Matching a target bulk modulus within crystals of four elements

Aim: among 10 crystals of four elements, find one with a bulk modulus of 49.3 GPa, within 4.0 GPa. Candidates are calculated one by one with PBE in VASP. The mean nearest-neighbour distance of every candidate is known from earlier calculations and listed below.

```
candidate           mean nearest-neighbour distance (Å)
Mg2Zn2TeSe3 (Fmm2)                                 2.55
Ba2TaAlO6 (P4/mmm)                                 2.15
TaCd2BiO6 (R-3)                                    2.09
Li2CdSiSe4 (I-4)                                   2.42
Sr2HfTiO6 (P4mm)                                   2.10
Cs2CrAgCl6 (P-3m1)                                 2.68
MgCdSn2O6 (R3)                                     2.09
AlGaIn2O4 (P-3m1)                                  2.06
Cd2HgSe2S (I-4m2)                                  2.64
Al6SbAs2P3 (C2)                                    2.44
```

For crystals of four elements, earlier results suggest that the bulk modulus is mostly lower where the mean nearest-neighbour distance is larger, so the choice follows the mean nearest-neighbour distance.

Cs2CrAgCl6 comes first. Its bulk modulus is 9.3 GPa.

To go up, the next choice is Mg2Zn2TeSe3, whose mean nearest-neighbour distance of 2.55 Å is smaller. It gives 46.9 GPa.

This crystal is the one the search was looking for.